We want the shear strain between [001] and [010] at which Co2C (Pnnm) has a mean nearest-neighbour distance of 1.8837 Å, give or take 0.0009 Å. The runs below use PBEsol in GPAW 26.7.0. For this one, runs can be done at 0, +1.5, +3 and +4.5 % and nowhere in between.

I started at +4.5 %, which gives 1.8651 Å. The first run already used the setting at the end of the range, and the value came out too low. That leaves only the settings on one side to try, so the next run was +3 %. It gave 1.8717 Å. A linear estimate from the last two runs says about +0.3 %. So the next run is at 0 %, the nearest available, giving 1.8840 Å. That meets the target within the tolerance, and the search ends here.